At which biaxial strain in the (0001) plane does the maximum zone-centre phonon frequency without LO shift of TaB2 (P6/mmm) come to 822.7 cm⁻¹, within 4.0 cm⁻¹? This is determined here by calculations with PBE, carried out in VASP. Runs can be performed at -0.75, 0, +0.75 and +1.5 %, and at no settings in between.

We start at +1.5 %, where the calculation yields 739.2 cm⁻¹. The opening run sat at one end of the available settings, and the value it produced was too low. The remaining candidates all lie on one side, so +0.75 % comes next. Its result is 762.5 cm⁻¹. According to a straight line through the previous two runs, the target lies at about -1.19 %. At -0.75 %, the setting closest to this, the calculation gives 820.2 cm⁻¹. Since this falls within the tolerance, the search is finished.

For reference, the runs described so far are listed below in the order of calculation.

```json
[
  {"strain (%)": 1.5, "max. phonon at Γ, no LO shift (cm⁻¹)": 739.2},
  {"strain (%)": 0.75, "max. phonon at Γ, no LO shift (cm⁻¹)": 762.5},
  {"strain (%)": -0.75, "max. phonon at Γ, no LO shift (cm⁻¹)": 820.2}
]
```